# Locating the biaxial strain in the (111) plane that sets the electronic permittivity of SiPbO3 (cubic perovskite)

We sought the biaxial strain in the (111) plane at which the electronic permittivity of SiPbO3 (cubic perovskite) reaches 5.922, within 0.004, using PBE calculations in Quantum ESPRESSO. Only the settings -1.6, -0.8, 0, +0.8 and +1.6 % can be computed.

A first calculation at -1.6 % yielded 5.894. Starting at the limit of the range, the first run gave too low a value. The remaining settings all lie on one side of it. Of these, 0 % comes next. Its run gives 5.923. This meets the tolerance. In total, the search required two runs.